Task: find which of 14 crystals of space group C2/m has a Fermi velocity of 9.11 ×10⁵ m/s, within 0.30 ×10⁵ m/s. The Fermi velocity is calculated for one candidate at a time with PBE in GPAW 26.7.0.

Earlier calculations give the following values of mean nearest-neighbour distance for the candidates.

| candidate | mean nearest-neighbour distance (Å) |
|---|---|
| CoCu2Ag | 2.5797 |
| CoRu | 2.5395 |
| V2H | 1.7989 |
| Co3Pd | 2.4966 |
| InSb | 3.2813 |
| CuInS2 | 2.5211 |
| S | 2.3213 |
| InAgSn2 | 3.0487 |
| MnFeNi2 | 2.5015 |
| InCuTe2 | 2.8507 |
| CoNi2Pt | 2.5314 |
| Te | 3.0871 |
| Co3Cu | 2.4774 |
| InSn | 3.0330 |

Earlier results for crystals of space group C2/m show that those with a larger mean nearest-neighbour distance mostly have a higher Fermi velocity. This guides the choice of candidates. The search begins with InAgSn2, for which the result is 10.44 ×10⁵ m/s. The result is too high. InCuTe2, with a smaller mean nearest-neighbour distance (2.8507 Å), follows and gives 5.73 ×10⁵ m/s. Fitting a straight line to the last two results gives a mean nearest-neighbour distance near 2.9928 Å. InSn, with 3.0330 Å, is closest among those left and returns 10.05 ×10⁵ m/s. Status after three runs: no crystal found. The results and the search rule place the mean nearest-neighbour distance of the wanted crystal between 2.8507 Å and 3.0330 Å, and no remaining candidate has a mean nearest-neighbour distance there. Closest so far: InSn, with 10.05 ×10⁵ m/s.